Among 11 crystals that contain gallium, one with a maximum atomic spin moment of 3.88 μB (tolerance 0.20 μB) is sought. Candidates are calculated one after the other with PBE+U in VASP.

Earlier calculations provide the volume per atom for every candidate, as summarised below.

| candidate | volume per atom (Å³) |
|---|---|
| MgGa3CoO7 (Cmme) | 13.17 |
| EuMn2Ga2Co (P6/mmm) | 17.12 |
| EuGaRh2 (P6_3/mmc) | 18.53 |
| Eu3Ga4Ni4 (I-43m) | 19.36 |
| MnGa3Fe2O9 (Cmcm) | 10.89 |
| CrGa3Ni2O8 (P1) | 10.81 |
| Mn2Ga4O9 (Pbam) | 13.50 |
| Eu4Ga16Co3 (P4/mmm) | 18.69 |
| LiGa3Co2O8 (Pmna) | 9.74 |
| Mn2AlGaO5 (P6_3/mmc) | 11.75 |
| GdMg16Ga12 (I-43m) | 20.08 |

Earlier results for crystals that contain gallium show that those with a larger volume per atom mostly have a larger maximum atomic spin moment. This guides the choice of the next candidate.

A first calculation, for EuMn2Ga2Co, yields 6.77 μB. That is above the target, so we choose MgGa3CoO7, whose volume per atom of 13.17 Å³ is smaller. It gives 3.06 μB. A straight line through the last two results places the target at a volume per atom of about 14.04 Å³. The closest remaining candidate is Mn2Ga4O9 (13.50 Å³), which gives 3.91 μB. The search is complete after three runs, with this crystal as the result.